The biaxial strain in the (010) plane at which ZrHf4N5 (R-3m) reaches a target volume per atom

At which biaxial strain in the (010) plane does the volume per atom of ZrHf4N5 (R-3m) reach 11.593 Å³, within 0.020 Å³? PET-OMAD-S calculations in UPET answer this. Runs are possible at 0, +1, +2 and +3 %, and at no other setting.

We begin with +3 %. The result is 11.904 Å³.

The current result is too high. We use the fact that stretching a crystal usually gives it more volume and choose +1 % as the next setting. This run gives 11.598 Å³.

That is close enough to the target 11.593 Å³, and the search ends. It takes two runs in total.